## Locating a chosen density among crystals that contain oxygen

Among 11 crystals that contain oxygen, we look for one whose density comes to 5.62 g/cm³, allowing 0.10 g/cm³. The density is obtained with MACE-MPA-0 in MACE 0.3.16, candidate by candidate. The table below lists the mean atomic mass of each candidate, which is already known.

| candidate | mean atomic mass (u) |
|---|---|
| Ca2MgWO6 (Fm-3m) | 38.43 |
| VO2 (P4_2/mnm) | 27.65 |
| Sr3ZnPtO6 (R-3c) | 56.30 |
| CdSeO3 (Pnma) | 47.88 |
| Al2O3 (Ia-3) | 20.39 |
| Ga2SiGeO7 (Cm) | 32.01 |
| BaNaCeAsO6 (F-43m) | 47.14 |
| ZnAu2O4 (I4_1/amd) | 74.76 |
| Ba2ScTaO6 (P4/mmm) | 59.66 |
| CuAg3O2 (Ibam) | 69.86 |
| Ta3NbGa4O16 (I-42m) | 48.78 |

Previous results for crystals that contain oxygen indicate that a higher mean atomic mass mostly comes with a higher density. Candidates are chosen with this in mind. A first calculation, for Ta3NbGa4O16, yields a density of 6.44 g/cm³. Above the target as it is, this result calls for a crystal with a lower mean atomic mass. The choice falls on Ca2MgWO6, with 38.43 u, which gives 5.18 g/cm³. A linear estimate from the two latest results places the target near a mean atomic mass of 42.04 u. Among the remaining candidates, BaNaCeAsO6 (47.14 u) is closest, and its result is 5.62 g/cm³. This crystal is the one sought, and the search ends after three runs.